This search targets a lattice parameter b of 6.041 Å, within 0.030 Å, for AlB3As2N2 (Pmm2). The variable is the pressure, and rev-vdW-DF2 calculations in VASP 6.6.1 supply each value. We restrict the runs to 0, 2, 4 and 6 GPa, and no intermediate settings are computed.

We begin at 6 GPa and obtain 5.712 Å. The search now has a value that is too low. Because pressure usually shortens the lattice parameters, it turns to 4 GPa, and this run produces 5.847 Å. The linear estimate from the last two runs points to about 1.1 GPa. We run the nearest available setting, 2 GPa, and obtain 6.023 Å. This meets the target of 6.041 Å within the tolerance, so no further runs are needed.

The next table sets out each of these runs in the order in which they were performed.

```
pressure (GPa)  b (Å)
6               5.712
4               5.847
2               6.023
```